Calculations with SevenNet-0 in SevenNet 0.13.0 were used to find the strain along [0001] under uniaxial stress at which the volume per atom of La2ScAlO6 (R-3) is 12.100 Å³, within 0.020 Å³. Only -4.5, -3, -1.5 and 0 % can be run, and nothing in between.

At 0 % the result is 12.312 Å³. The last value is too high, and stretching a crystal usually gives it more volume. The next setting is therefore −1.5 %, with a result of 12.211 Å³.

A straight line through the last two runs hits the target at about −3.1 %. The nearest available setting is −3 %, which gives 12.107 Å³. That is close enough to 12.100 Å³ to be within the tolerance, so no further runs are needed.